This section determines, by r2SCAN calculations in VASP, the biaxial strain in the (100) plane for which the in-plane stress of Sr2CuWO6 (I4/m) is 1.7 GPa, within 0.4 GPa. Results may be obtained at -1.5, -0.75, +0.75 and +1.5 %, but not at intermediate or other settings.

The search begins at −0.75 %, where the result is −1.9 GPa. At this stage the result was too low. It is known that more stretching needs more tensile stress. Accordingly, the search moved to +0.75 %, where the calculated value was 1.8 GPa. This satisfies the tolerance. In total the search comprised two runs.